The aim is to find, among 12 crystals with the zinc-blende structure, a crystal whose maximum zone-centre phonon frequency without LO shift is 188.97 cm⁻¹, to within 10.00 cm⁻¹. Candidates are calculated one after the other using CHGNet 0.3.0 in the chgnet package.

Earlier calculations already give the mean nearest-neighbour distance for every candidate, as listed here.

```
candidate  mean nearest-neighbour distance (Å)
BAs                                      2.099
TiGe                                     2.564
MgO                                      2.011
ZnSe                                     2.487
InAs                                     2.679
HfGe                                     2.654
NbGe                                     2.548
InP                                      2.580
TaGe                                     2.563
BP                                       1.966
PtGe                                     2.444
AlAs                                     2.483
```

Among crystals with the zinc-blende structure, a larger mean nearest-neighbour distance has mostly gone with a lower maximum zone-centre phonon frequency without LO shift in earlier results. That is a useful guide for picking the next candidate.

The first crystal calculated is BAs. Its maximum zone-centre phonon frequency without LO shift is 477.52 cm⁻¹.

Too high. Moving to a larger mean nearest-neighbour distance, the next choice is HfGe (2.654 Å), which yields 147.44 cm⁻¹.

A linear estimate from the last two results points to a mean nearest-neighbour distance of about 2.584 Å. InP, at 2.580 Å, is the nearest of those left, and its result is 191.61 cm⁻¹.

The result falls within the tolerance, so this crystal is the answer and no more candidates need checking.